## Volume per atom of CoNiSiGe (Pmc2_1) as a function of strain along [100] under uniaxial stress

At which strain along [100] under uniaxial stress does the volume per atom of CoNiSiGe (Pmc2_1) reach 12.394 Å³, to within 0.008 Å³? Calculations with PET-MAD-S 1.6 in UPET answer this. The available settings are -1.5, 0, +1.5 and +3 %, and no others.

The search begins at 0 %, which gives 12.343 Å³. The value so far is too low. Since stretching a crystal usually gives it more volume, the next setting is +1.5 %, on the side this points to. It gives 12.398 Å³. That is within the tolerance, so the search ends here.